The question is simple: for which pressure does the mean nearest-neighbour distance of NiAuSi4 (P4/mmm) come to 2.4149 Å, within a margin of 0.0020 Å? Calculations with PBE in CP2K 2026.2 supply the answer. Any answer has to come from a short list, since runs are available at 0, 1.5, 3, 4.5 and 6 GPa and nowhere in between.

At 0 GPa, the starting point, the result is 2.4245 Å. Because pressure usually brings the atoms closer together, a value that is too high points towards 3 GPa. Running that setting yields 2.4052 Å. If the last two results are joined by a straight line, the target lies at about 1.5 GPa. The nearest setting available, 1.5 GPa, gives 2.4146 Å. That is within the tolerance, so the search stops here.

The table that follows brings together every run mentioned so far, in the order in which it was made.

```
pressure (GPa)  mean nearest-neighbour distance (Å)
0                                            2.4245
3                                            2.4052
1.5                                          2.4146
```